# Finding the pressure that gives PI3 (R-3) a chosen lattice parameter c

This search uses r2SCAN+D3(BJ) in VASP 6.6.1 to find the pressure at which PI3 (R-3) reaches a lattice parameter c of 19.05 Å within 0.20 Å. The calculations can only be run at the following settings: 0, 2, 4 and 8 GPa.

The first run, at 0 GPa, gives 21.69 Å. The result so far is too high. Since pressure usually shortens the lattice parameters, the next setting should lie on the side that corrects this, so we ran 2 GPa, which gave 19.98 Å.

From a linear estimate based on the last two runs, about 3.1 GPa should reach the target. The closest setting available is 4 GPa, giving 18.99 Å. The value is within the tolerance, which completes the search after three runs.